For Cu3AsSe3S (R3m), I want to know at which pressure the mean nearest-neighbour distance equals 2.2787 Å to within 0.0020 Å. I run the unnamed code with PBEsol at a series of settings to find out. Runs are possible only at 0, 1, 2 and 4 GPa, so the answer has to come from these settings.

I started at 0 GPa, which gives 2.2974 Å. The value so far was too high. Since pressure usually brings the atoms closer together, I moved to 2 GPa, on the side this points to, and obtained 2.2783 Å.

This is within the tolerance, so I stopped the search after two runs. Interpolated between my runs, a value of exactly 2.2787 Å corresponds to roughly 1.96 GPa.